Maximum atomic spin moment among crystals of two elements

We seek, among 10 crystals of two elements, a crystal whose maximum atomic spin moment is 0.779 μB to within 0.090 μB. Each candidate is calculated in turn using LDA in VASP 6.6.1. The crystal structures were relaxed beforehand with PBE.

The density of states near the Fermi level of each candidate is known from earlier calculations and is listed below.

| candidate | structure | DOS within 0.2 eV of the Fermi level (states/eV per atom) |
|---|---|---|
| FeCo9 | Amm2 | 1.053 |
| CoCu3 | P-6m2 | 0.741 |
| Ni3Ru | R-3m | 1.782 |
| MnGe | P2_13 | 0.853 |
| CuRh2 | I4/mcm | 1.827 |
| Ni5Pd3 | I4/mmm | 1.787 |
| NiO | rock salt | 0.997 |
| Co3Cu5 | P2/m | 0.861 |
| FeNi3 | Cu3Au type | 0.850 |
| NiMo | P4/mmm | 1.075 |

For crystals of two elements, earlier results indicate that the maximum atomic spin moment is mostly smaller where the density of states near the Fermi level is higher. The choice of candidates follows this trend.

The first candidate is CoCu3. Its maximum atomic spin moment comes out as 1.470 μB. The value exceeds the target, so the choice moves to a higher density of states near the Fermi level. FeCo9 (1.053 states/eV per atom) gives 2.296 μB. FeCo9 does not follow the expected trend, and its result lies further from the target. Factors other than the density of states near the Fermi level play a part. We continue. Since the value lies above the target, Ni5Pd3 is chosen for its higher density of states near the Fermi level of 1.787 states/eV per atom. It yields 0.781 μB. Since this agrees with the target 0.779 μB, the crystal sought has been found.